We look for the biaxial strain in the (110) plane that brings the minimum direct gap of Zn2SeS (P-4m2) to 1.603 eV, within 0.003 eV, using PBE calculations in SIESTA. Each candidate setting must come from this list: -1.5, -0.75, 0, +0.75 and +1.5 %.

We start at 0 % and obtain 1.581 eV.

That is too low, and one run does not show which way to go, so we try -1.5 %. It gives 1.601 eV.

That meets the target of 1.603 eV within the tolerance, so no further runs are needed.